Finding the share of Li replaced by Na that gives Li2Se (antifluorite) a set heat capacity at 300 K

The heat capacity at 300 K of Li2Se (antifluorite) depends on the share of Li replaced by Na. We look for the setting that gives 22.9 J/(K·mol of atoms), within 0.1 J/(K·mol of atoms). Each run uses PET-OMAD-S in UPET. The runs exist for 0, 12.5, 50, 87.5 and 100 %, and for no other settings.

We begin with 50 %. This gives 23.9 J/(K·mol of atoms). The result lies too high. A single run cannot show the trend. We test 100 % and get 25.0 J/(K·mol of atoms). The linear estimate from the last two runs is about 5 %. The nearest setting we can use is 0 %. The result is 22.5 J/(K·mol of atoms). Fit a straight line to the last two points. It predicts the target at about 16 %. At 12.5 %, the nearest setting, we obtain 22.9 J/(K·mol of atoms). That is close enough to 22.9 J/(K·mol of atoms), and we stop here after four runs.